Which shear strain between [11-20] and [1-100] gives TaN (P-62m) an electron mean free path at 300 K of 32.7 nm, within 0.1 nm? To find out, we calculate the electron mean free path at 300 K with PBEsol in the unnamed code at several settings. We can carry out runs at 0, +1.5, +3 and +4.5 % and at no other settings.

We begin at 0 % and obtain 33.5 nm.

Starting at an end of the range gave a value that was too high. That leaves a single direction to search in, and the next choice is +3 %. It yields 32.7 nm. The search is finished, since this value is close enough to 32.7 nm. It took two runs.